Using PBEsol in Quantum ESPRESSO, we calculate the bulk modulus of CdF2 (fluorite) at several values of the share of Cd replaced by Ba until it reaches 71 GPa, within 2 GPa. Calculations are available only at 0, 25, 75 and 100 %, so the answer has to be chosen from among these settings.

At 25 %, the first run gives a value of 92 GPa. Since the result is too high and a single point gives no direction, a second run at 75 % is needed. It yields 70 GPa. Since this lies within the tolerance of the target value, we stop here, having made two runs in total.